To find the biaxial strain in the (001) plane at which NbWO4 (Cmmm) has an in-plane stress of -11.9 GPa (within 1.0 GPa), I ran a series of PBE calculations with VASP. The choice is restricted to -2.4, -1.2, +1.2 and +2.4 %, since those are the only settings at which runs can be made.

The search begins at -1.2 %, which gives -6.0 GPa. The value so far is too high, and since more stretching needs more tensile stress, the next setting to try is -2.4 %, which gives -11.7 GPa. That falls within the tolerance, so no further runs are needed.